## Dependence of the strain normal to the plane of MgBr2 (CdI2 type) on biaxial strain in the (0001) plane

Target: a strain normal to the plane of 0.33 % ± 0.06 % for MgBr2 (CdI2 type). Parameter varied: biaxial strain in the (0001) plane. Method: PBE+D3(BJ), Quantum ESPRESSO 7.5. Calculations can be carried out at the following settings only: -1, -0.5, +0.5 and +1 %.

The first run is made at -1 % and gives 0.59 %. At this stage the result is too high, and a crystal that is stretched in a plane usually gets thinner across it. Setting -0.5 % is therefore run next. It gives 0.29 %. With this result inside the tolerance, the search is concluded.